At which pressure does the lattice parameter c of HfO2 (P4_2/nmc) reach 5.0632 Å, within 0.0050 Å? Calculations with PBEsol in Quantum ESPRESSO 7.5 answer this. We are restricted to runs at 0, 2.5, 5, 7.5 and 10 GPa.

At 10 GPa, the first calculation gives 5.0400 Å. It is known that pressure usually shortens the lattice parameters. Since the value so far is too low, this points the search toward 5 GPa, and that setting gives 5.0880 Å. The linear estimate from the last two runs is about 7.6 GPa. The closest setting we can use is 7.5 GPa, and there the result is 5.0631 Å. That result is close enough to 5.0632 Å, and the search stops after three runs.